Here we have 12 crystals that contain lead. We want one whose shear modulus is 25.12 GPa, give or take 1.00 GPa. The runs use MACE-MPA-0 in MACE, one candidate at a time. Below is the formation energy of each candidate, as found in earlier calculations.

```
candidate	formation energy (eV/atom)
MgPb3 (Cu3Au type)	-0.004
ZnHgPb6Se8 (P2/m)	-0.486
LiPbIO (C2/m)	-1.337
CaTa3Pb2O9 (P4/mmm)	-2.470
MgPbSe2 (R-3m)	-0.871
PbS (rock salt)	-0.543
InPbO3 (cubic perovskite)	-1.075
Ge2PbC (R3m)	0.673
Ge3PbTe2Se2 (C2/m)	-0.214
Ti3Pb2O8 (C2/m)	-2.637
LaSnPb2 (P4/mmm)	-0.489
SnPb3O (Pm-3m)	-0.366
```

We choose the next candidate with a rule from earlier results. For crystals that contain lead, the shear modulus is mostly lower when the formation energy is higher.

1. The first candidate is MgPb3. Its shear modulus comes out as 9.95 GPa.
2. The result is too low. A crystal with a lower formation energy should help. We choose MgPbSe2, at -0.871 eV/atom, and get 26.74 GPa.
3. The straight line through the last two results reaches the target at a formation energy of about -0.787 eV/atom, and PbS (-0.543 eV/atom) is closest among those left. It gives 25.23 GPa.

With this crystal the search is complete.